Finding the pressure that gives HfTi2NbSi4 (Pmmm) its wanted lattice parameter b

This search asks at which pressure HfTi2NbSi4 (Pmmm) reaches a lattice parameter b of 4.4823 Å, within 0.0060 Å. The unnamed code with r2SCAN supplies the values. Only the settings 0, 2, 4 and 6 GPa are available for a run, and the search stays within them.

A first run at 0 GPa returns 4.5244 Å. The current result is too high. Since pressure usually shortens the lattice parameters, the next run moves to 4 GPa, which gives 4.4388 Å. A linear estimate from the last two runs puts the target near 2.0 GPa. We run the nearest available setting, 2 GPa, and obtain 4.4805 Å. The search ends here, since the result matches 4.4823 Å within the tolerance.